### Screening films that contain zinc for a target surface energy

We look for a crystal among 9 films that contain zinc whose surface energy is 1.55 J/m², to within 0.03 J/m². Each candidate is calculated in turn, using PBEsol+D3(BJ) in SIESTA 5.4.2. Earlier calculations give the mean nearest-neighbour distance for every candidate. The following table lists them.

| candidate | crystal structure | film | mean nearest-neighbour distance (Å) |
|---|---|---|---|
| Zn3SeS2(100) | Imm2 | 9.6 Å | 2.3136 |
| ZnCdO2(100) | Pmn2_1 | 10.2 Å | 1.9926 |
| MgZnO2(110) | P4/mmm | 17.0 Å | 2.1040 |
| ZnHgF4(100) | Cmmm | 14.0 Å | 2.0717 |
| CdZnS2(11-20) | P3m1 | 3.9 Å | 2.3230 |
| ZnSe(110) | zinc blende | 12.0 Å | 2.4212 |
| Zn2AsBr(11-20) | R3m | 6.1 Å | 2.4027 |
| ZnCdSe2(11-20) | R3m | 4.1 Å | 2.4478 |
| Zn3Cd2S5(11-20) | R3m | 7.8 Å | 2.3313 |

Within films that contain zinc, the mean nearest-neighbour distances and surface energies from earlier results mostly move in opposite directions. A larger mean nearest-neighbour distance thus points to a lower surface energy. This guides which candidate is tried next.

The search begins with ZnSe(110), which gives a surface energy of 0.74 J/m². The value is below the target. The next candidate needs a smaller mean nearest-neighbour distance. MgZnO2(110) has 2.1040 Å and gives 1.56 J/m². This crystal meets the requirement. The search ends after two runs.